The search here runs through 13 point defects in crystals that contain aluminium, looking for a change in volume per atom of 4.75 % within 0.10 %. Each candidate is calculated in turn with GFN1-xTB, using tblite.

Each candidate's distance to the site's neighbours has been calculated before, and the values are listed below.

| candidate | crystal structure | defect | mean distance to neighbours (Å) |
|---|---|---|---|
| Al2In5AsP6 | Imm2 | Zn-doped, cell of 28 atoms | 2.575 |
| Al4AsP3 | Pm | 25% Zn | 2.553 |
| Al2Ga3SbAs4 | R3m | Cd-doped, cell of 30 atoms | 2.677 |
| GaAlP2 | Pmc2_1 | Mg-doped, cell of 32 atoms | 2.500 |
| AlP | zinc blende | 12.5% Te | 2.756 |
| AlInAsP | P3m1 | S-doped, cell of 36 atoms | 2.544 |
| Al2Ga5As6P | R3m | Zn-doped, cell of 42 atoms | 2.552 |
| Al4GaP5 | R3m | Cd-doped, cell of 30 atoms | 2.688 |
| AlGa5As5P | P3m1 | 6.67% Te | 2.708 |
| Al2Ga3P5 | R3m | S-doped, cell of 30 atoms | 2.448 |
| Al2Ga2SbAs3 | Amm2 | Cd-doped, cell of 48 atoms | 2.712 |
| AlIn4As2P3 | R3m | S-doped, cell of 30 atoms | 2.598 |
| AlGaIn4P6 | P3m1 | As-doped, cell of 36 atoms | 2.508 |

A useful pattern holds for point defects in crystals that contain aluminium in earlier results: a larger distance to the site's neighbours mostly comes with a larger change in volume per atom.

The search starts with AlGa5As5P with 6.67% Te, which gives 2.58 %. Below the target, then. Next in line is AlP with 12.5% Te, chosen for its larger distance to the site's neighbours of 2.756 Å, and it gives 4.73 %. This crystal fits, and the search ends here.